The aim is to find, among 14 crystals that contain zinc, one with a longitudinal speed of sound of 4.9 km/s, within a tolerance of 0.1 km/s. The calculations use SevenNet-0+D3(BJ) in SevenNet 0.13.0 and are done one candidate at a time. Earlier calculations give the volume per atom for every candidate, as shown in the following table.

| candidate | structure | volume per atom (Å³) |
|---|---|---|
| MgZnCdO3 | Cm | 13.44 |
| MgZnGa4O8 | F-43m | 10.60 |
| ZnBe2Cd3S6 | P1 | 19.87 |
| ZnCd2HgTe4 | Cm | 33.04 |
| Mg3ZnCd2Se6 | P1 | 26.27 |
| ZnO | P4_2/mnm | 12.70 |
| ZnAlAsSe | R3m | 22.64 |
| ZnO | wurtzite | 12.15 |
| Zn2BeCdTe2Se2 | Cmm2 | 25.01 |
| ZnIn2Se4 | Aem2 | 26.77 |
| MgHf2ZnO6 | R3 | 11.54 |
| MgZnGeO4 | Cm | 12.03 |
| ZnSe | wurtzite | 22.78 |
| Zn2GeSnO6 | C2/m | 11.56 |

For crystals that contain zinc, earlier results suggest that a larger volume per atom usually comes with a lower longitudinal speed of sound, and the search follows this. The first candidate is ZnIn2Se4, whose longitudinal speed of sound comes out at 3.2 km/s. The value lies below the target. The next candidate, MgZnCdO3, has a smaller volume per atom of 13.44 Å³ and yields 5.5 km/s. The value is too high, which points to a larger volume per atom. The next choice, ZnAlAsSe at 22.64 Å³, yields 4.7 km/s. From a linear estimate based on the last two results, the target should lie at a volume per atom of roughly 20.34 Å³. We take ZnBe2Cd3S6, whose volume per atom of 19.87 Å³ is nearest, and get 4.9 km/s. The search therefore ends with this crystal.